Among 11 films with (010) faces, one with an electron affinity of 1.90 eV within 0.10 eV is the goal. We compute the electron affinity candidate by candidate with HSE06@PBE in GPAW. Before these calculations, the crystal structures had been relaxed with r2SCAN.

The table below collects the band gap of every candidate, taken from earlier calculations.

```
candidate         crystal structure    film  band gap (eV)
Y2Si2O7(010)                 P2_1/c  16.2 Å            5.9
Al2InSb3(010)                  Imm2  13.5 Å            1.2
MgCd2S3(010)                   Imm2   6.1 Å            3.1
Al2In3As3P2(010)                 Cm   6.2 Å            1.2
GaAlSb2(010)                 Pmc2_1   7.5 Å            1.3
Ag4TeSe(010)                     Pc   8.7 Å            1.1
MgPbS2(010)                    Pmmn  17.1 Å            2.1
Cd3Se2S(010)                 Cmc2_1   7.4 Å            2.2
Ga2InAs3(010)                Cmc2_1   3.5 Å            2.3
AlB3P2N2(010)                    Cm   4.6 Å            1.3
BaSnS2(010)                  P2_1/c   6.0 Å            2.8
```

The search draws on a trend among films with (010) faces: in earlier results, those with a larger band gap mostly show a smaller electron affinity.

The search starts with AlB3P2N2(010), whose electron affinity comes out at 4.55 eV.

Too high, so we pick a crystal with a larger band gap. The choice is Y2Si2O7(010), at 5.9 eV, which gives 1.84 eV.

The result for Y2Si2O7(010), 1.84 eV, meets the target, so the search stops after two runs.